Tuning the mean nearest-neighbour distance of ZnCu2GeTe4 (I-4) through the share of Te replaced by Se

Which share of Te replaced by Se gives ZnCu2GeTe4 (I-4) a mean nearest-neighbour distance of 2.458 Å? A result within 0.009 Å counts as a hit. Runs are made with SevenNet-l3i5 in SevenNet. The runs are limited to 0, 25, 50, 75 and 100 %.

The first setting tried is 0 %. It yields 2.603 Å. The first run sits at one end of the available settings. Its value is too high. Settings on one side remain to be tried. Next comes 50 %, with a result of 2.475 Å. The step went in the right direction. It was not large enough. At 75 % we get 2.453 Å. This value is close enough to the target. No further runs are needed.

The following table summarizes each run from the steps above. Rows appear in the order of the calculations.

```
share replaced (%)  mean nearest-neighbour distance (Å)
0                                                 2.603
50                                                2.475
75                                                2.453
```